## Which of the crystals of three elements has the maximum zone-centre phonon frequency without LO shift we need

I went looking among 13 crystals of three elements for one with a maximum zone-centre phonon frequency without LO shift of 611 cm⁻¹ (tolerance 30 cm⁻¹), running UPET with PET-MAD-S 1.6 on one candidate after another. From earlier calculations, the bulk modulus of each candidate is already known:

| candidate | bulk modulus (GPa) |
|---|---|
| HgPbTe2 (R-3m) | 44 |
| Na3LiI4 (R-3m) | 19 |
| VWC2 (P-6m2) | 255 |
| Pt5SnPb (P4/mmm) | 151 |
| NaBO2 (I-42d) | 158 |
| TiNbN2 (C2/m) | 269 |
| HfVN2 (P-6m2) | 277 |
| VWC2 (Pmm2) | 276 |
| BaLiSb (P-6m2) | 30 |
| WSnO5 (Pc) | 93 |
| W2MoN3 (Cm) | 321 |
| MgHg4S5 (I-4) | 55 |
| Ge7Te6Se (R3) | 30 |

From what we already know about crystals of three elements, a higher maximum zone-centre phonon frequency without LO shift usually comes with a higher bulk modulus. That guided the next pick.

1. The first crystal I calculated was HgPbTe2, which gave 106 cm⁻¹.
2. Too low. Next I took TiNbN2, whose bulk modulus is higher (269 GPa), and got 606 cm⁻¹.

So this one fits, and I did not need to look further.